The share of Cu replaced by Pd giving CuRh (WC type) a density of states near the Fermi level of 1.48 states/eV per atom (within 0.04 states/eV per atom) is sought. Each run uses PBE in FLEUR. Runs are available only at 0, 33.3, 66.7 and 100 %.

Start at 66.7 %. Result: 1.67 states/eV per atom. To see which way to go from a value that is too high, run at 33.3 %. It gives 1.47 states/eV per atom. That meets the tolerance. No further runs needed.